Using PET-OMat-S in UPET 0.3.1, we look for the biaxial strain in the (0001) plane at which the mean nearest-neighbour distance of MgZnO2 (P3m1) equals 1.9872 Å to within 0.0020 Å. Keep in mind that calculations are available only at -3.6, -2.4, -1.2 and 0 %, so the answer has to be one of these settings.

The first run, at 0 %, gives 1.9978 Å. So far the result is too high. Recall that stretching a crystal usually moves its atoms apart. Following that, we try -2.4 % next and obtain 1.9774 Å. A linear estimate from the last two points puts the target near -1.2 %. We take the closest setting, -1.2 %, and obtain 1.9878 Å. This meets the target of 1.9872 Å within the tolerance, so no further runs are needed.